**Strain along [010] under uniaxial stress and the effective electron mass of ZrHfTi2O8 (Pm)**

We search for the strain along [010] under uniaxial stress that brings the effective electron mass of ZrHfTi2O8 (Pm) to 1.418 mₑ within 0.020 mₑ, using WC in SIESTA. Before these runs, PBEsol relaxes each crystal structure. The available runs cover -1.5, 0, +1.5 and +3 % and no settings in between.

The first run, at 0 %, gives 1.559 mₑ.

The value exceeds the target. A single run gives no direction, so we try -1.5 % next and get 1.760 mₑ.

A straight line through the last two runs reaches the target at about +1.1 %. The nearest available setting is +1.5 %, which gives 1.422 mₑ.

That result meets the tolerance, and the search ends after three runs.